Here we search for the biaxial strain in the (10-10) plane that gives Ti3Ta3Al2C4 (P3m1) a volume per atom of 12.624 Å³, within 0.020 Å³. Each run is a calculation with PBEsol in SIESTA. We can only run the calculations at the following settings: -1, -0.5, 0, +0.5 and +1 %. Values in between are not available.

For a start, we try 0 %, which gives 12.704 Å³. The current result is too high. We can use what we know, namely that stretching a crystal usually gives it more volume, to pick −1 % as the next setting. It gives 12.523 Å³. A straight line through the last two runs reaches the target at about −0.44 %. The nearest setting available is −0.5 %, and it gives 12.613 Å³. That is close enough to the target of 12.624 Å³, so the search stops here after three runs.